### Screening crystals that contain zirconium by Young's modulus

The task is to find, among 14 crystals that contain zirconium, one with a Young's modulus of 164.5 GPa within 10.0 GPa. Candidates are calculated one after another using PET-MAD-S 1.6 in UPET.

The table below lists the formation energy of every candidate, taken from earlier calculations.

| candidate | formation energy (eV/atom) |
|---|---|
| Zr2HfTiN4 (C2/m) | -1.9430 |
| Zr8SiCN6 (C2/m) | -1.5032 |
| Zr3Ge3N8 (R3) | -0.8014 |
| Zr2NbV2Re (C2/m) | -0.1916 |
| ZrHfTiRuN4 (P2/m) | -1.3678 |
| ZrHfN2 (P6_3/mmc) | -2.0000 |
| ZrHfCu (I4mm) | -0.1404 |
| ZrTaNb4N6 (P3m1) | -1.4299 |
| ZrVCN (P4/mmm) | -0.9953 |
| ZrVSi2 (Pmmm) | -0.3103 |
| LiZrPb2 (P4/nmm) | -0.2400 |
| ZrTa2Nb3N6 (Cm) | -1.4290 |
| ZrHfTaSi (Pm) | -0.2735 |
| ZrHf2PC (R3m) | -0.9288 |

Among crystals that contain zirconium, a higher formation energy has mostly gone with a lower Young's modulus in earlier results. This helps us decide which candidate to try.

Our first candidate, ZrHfN2, gives 381.8 GPa. This is too high, so the next candidate should have a higher formation energy: Zr3Ge3N8, with -0.8014 eV/atom. It gives 179.4 GPa. The value lies above the target, and the next choice is therefore ZrVSi2, with a higher formation energy of -0.3103 eV/atom. Its result is 159.9 GPa. That is within the tolerance, so the search ends here after three runs.